Finding the strain along [0001] under uniaxial stress that gives HfTi3P3C (R3m) the wanted density

The question for HfTi3P3C (R3m) is which strain along [0001] under uniaxial stress puts its density at 6.09 g/cm³, allowing 0.01 g/cm³ either way. We find out with PET-OMat-S calculations in UPET 0.3.1. Only the settings -4.5, -3, -1.5 and 0 % were available for the calculations.

Our first run is at 0 %, and it comes out at 6.03 g/cm³.

The value so far is too low. Since stretching a crystal usually lowers its density, the next setting should lie on the side that corrects this, so we try −1.5 %, which gives 6.06 g/cm³.

Drawing a straight line through the last two results, we expect the target at about −3.0 %. The nearest setting we can use is −3 %. It gives 6.09 g/cm³.

With this result inside the tolerance, we can stop the search.